## Search among crystals of space group Pmm2 for a target Young's modulus

Among 13 crystals of space group Pmm2, the search looks for a Young's modulus of 96.55 GPa, allowing 7.00 GPa. Each candidate is calculated separately with MACE-MPA-0 in MACE 0.3.16. Earlier calculations give the volume per atom of each candidate:

```
candidate     volume per atom (Å³)
TaNb3Sb4                    21.518
Zr4Hf3Pb                    23.144
RbLiTa2O6                   13.273
Ba10Al10InSn                32.685
Mo2AsP                      14.988
SiGeSn2                     28.024
MnCd3Se4                    29.222
Hf2SN                       14.753
Al3InSbAs2P                 25.465
MnCoCuPd                    13.239
Al3GaSbAs3                  24.910
Ca2Ag2SbAs                  25.045
TaAl3Co6Ni2                 11.980
```

For crystals of space group Pmm2, earlier results link a larger volume per atom to a lower Young's modulus in most cases. Candidates are chosen with this in mind.

For MnCd3Se4, the first candidate, the Young's modulus is 35.24 GPa. Below target, so the next candidate is Al3GaSbAs3, with a smaller volume per atom of 24.910 Å³. It gives 78.18 GPa. Linear estimate from the last two results: a volume per atom of about 23.065 Å³. The closest remaining candidate is Zr4Hf3Pb, at 23.144 Å³. Result: 98.88 GPa. This crystal is the one sought, and the search stops after three runs.